For W3MoS8 (Pmm2), the biaxial strain in the (010) plane is varied until the minimum direct gap reaches 1.769 eV within 0.010 eV. All runs use HSE06@PBE in GPAW. Before these calculations, all structures had been relaxed with PBE+D3(BJ). The set of permitted settings is limited to -3.6, -2.4, -1.2 and 0 %.

Starting at 0 %, the run returns 1.960 eV.

With the first run at an end of the range and its value too high, only one direction is left to explore. The workflow continues with -2.4 %: 1.764 eV. This is within the tolerance of the target, and the search ends after two runs.